The question was at which pressure the maximum atomic spin moment of AgRu (Cmmm) reaches 0.43 μB, to within 0.01 μB. I've tried to answer it with PBE calculations in FLEUR. The crystal structures themselves come from an earlier relaxation with PBEsol. Bear in mind that the only settings available for runs are 0, 3, 6 and 9 GPa.

To begin with I did a run at 0 GPa and got 0.55 μB. The first run used a setting at one end of the range, and its result was too high. That leaves only the settings on one side, so I tried 3 GPa next, which gave 0.49 μB. Fitting a straight line to the last two runs points to about 6.0 GPa. The run at 6 GPa, as close to that as the settings allow, gave 0.43 μB. That falls within the tolerance, so no further runs were needed.